**Finding the biaxial strain in the (111) plane that gives Cu4ICl3 (P-43m) a chosen density**

At which biaxial strain in the (111) plane does the density of Cu4ICl3 (P-43m) come to 4.93 g/cm³, within 0.01 g/cm³? The following runs with r2SCAN in VASP settle this. Only the settings -3, -2, -1 and 0 % can be used for runs.

At 0 %, the first calculation gives 4.79 g/cm³. The current value is too low. Since stretching a crystal usually lowers its density, the next setting has to lie on the side that corrects this, which is -2 %. It gives 4.88 g/cm³.

Fitting a straight line to the last two runs places the target at about -3.1 %. We take -3 %, the nearest available setting, which yields 4.92 g/cm³. Since this is close enough to 4.93 g/cm³, within the tolerance, no further runs are needed. The search took three runs in total.